## A screen of crystals of space group Pm by minimum direct gap

We looked for a crystal among 9 crystals of space group Pm whose minimum direct gap is 2.2 eV, with a tolerance of 0.1 eV. Each candidate was calculated in turn with PBE0@PBE in GPAW. The structures we used were relaxed beforehand with a different method, PBE.

Here is the mean atomic mass of each candidate, which is known before the search starts.

\begin{tabular}{lr}
\hline
candidate & mean atomic mass (u) \\
\hline
Ga3InP4 & 56 \\
WSnO5 & 55 \\
HfMoO5 & 51 \\
Mg2Al2GaInO8 & 30 \\
ZnSnF6 & 37 \\
Pb8Te3Se3S2 & 146 \\
Zr2As3PS12 & 46 \\
CaZn3O4 & 38 \\
ZnSn5Se5S & 90 \\
\hline
\end{tabular}

Earlier results for crystals of space group Pm show that those with a higher mean atomic mass mostly have a smaller minimum direct gap. We used this to guide which candidate to try.

First we calculated Ga3InP4: 2.4 eV. This is higher than we want, so we went to ZnSn5Se5S, whose mean atomic mass of 90 u is higher. We get 2.2 eV. That is close enough, so this is the one.